Among 9 crystals of two elements, one is sought whose effective electron mass equals 0.286 mₑ to within 0.006 mₑ. Candidates are calculated in turn with PBE+D3(BJ), using SIESTA. Previous calculations have established the band gap of all candidates. The values are collected in the table that follows.

| candidate | band gap (eV) |
|---|---|
| Rb2Te (antifluorite) | 2.0 |
| MgS (wurtzite) | 3.5 |
| Li2Te (antifluorite) | 2.8 |
| SiO2 (rutile) | 5.0 |
| ZnCl2 (R-3m) | 4.5 |
| BaCl2 (fluorite) | 5.8 |
| K2Te (antifluorite) | 2.3 |
| MgSe (wurtzite) | 2.7 |
| Na2Te (antifluorite) | 2.3 |

Among crystals of two elements, a larger band gap has generally gone together with a larger effective electron mass in earlier results, and the search makes use of this.

The first calculation concerns BaCl2, and the result is 0.334 mₑ. As the result exceeds the target, the next candidate should have a smaller band gap. SiO2, with 5.0 eV, gives 0.444 mₑ. This runs counter to the guiding tendency: SiO2 is further from the target than before. The band gap accounts for the result only in part, and the search continues. As the result exceeds the target, the next candidate should have a smaller band gap. K2Te, with 2.3 eV, gives 0.284 mₑ. For K2Te the result, 0.284 mₑ, is within the required tolerance. The search is complete after three runs.